### Searching over the biaxial strain in the (100) plane for a wanted maximum zone-centre phonon frequency without LO shift in Al4SbAs3 (Pmm2)

At which biaxial strain in the (100) plane does the maximum zone-centre phonon frequency without LO shift of Al4SbAs3 (Pmm2) reach 380.35 cm⁻¹, within 0.60 cm⁻¹? Calculations with PET-MAD-S 1.6 in UPET 0.3.1 should answer this. Only a fixed set of settings can be run here: -2.4, -1.6, -0.8 and 0 %.

Run one is at 0 % and yields 372.94 cm⁻¹. Too low on the first run, at the edge of the range. Only one direction is left to search. With -0.8 %, the result is 376.69 cm⁻¹.

The last two runs, joined by a straight line, point to about -1.58 %. So the next run is at -1.6 %, the nearest setting available, and it gives 380.62 cm⁻¹. This meets the target, and we stop.